The aim is to identify, among 13 crystals that contain ruthenium, a crystal with a formation energy of -1.00 eV/atom within 0.06 eV/atom, calculating the formation energy of one candidate after another with PBE in the unnamed plane-wave code. Earlier calculations have already provided the mean nearest-neighbour distance of every candidate, summarised in the table that follows.

| candidate | mean nearest-neighbour distance (Å) |
|---|---|
| IrRu2 (Immm) | 2.698 |
| LuRuB4 (Pbam) | 1.966 |
| RuO2 (rutile) | 1.955 |
| RuWN (I-4m2) | 2.072 |
| CoPdPtRu (Pmmm) | 2.689 |
| TiRuO4 (P2_1/c) | 1.986 |
| PtRu2 (Immm) | 2.661 |
| SrRu2PbO6 (Pmn2_1) | 2.111 |
| La2Fe3Ru3Si4 (P2/m) | 2.509 |
| NiPdRu2Si4 (Pm) | 2.395 |
| Cu5Ru2 (R-3m) | 2.585 |
| NiPt2Ru (P4/mmm) | 2.645 |
| PtRu3Si3Ge (Pm) | 2.448 |

Among crystals that contain ruthenium, a larger mean nearest-neighbour distance has generally gone together with a higher formation energy in earlier results, which helps to decide which candidate to try.

1. First to be calculated is RuWN, which comes out at 0.16 eV/atom.
2. As the result is too high, the search moves to a smaller mean nearest-neighbour distance and takes RuO2 (1.955 Å), which comes out at -1.02 eV/atom.

The result lies within the allowed deviation from the target, and this crystal ends the search.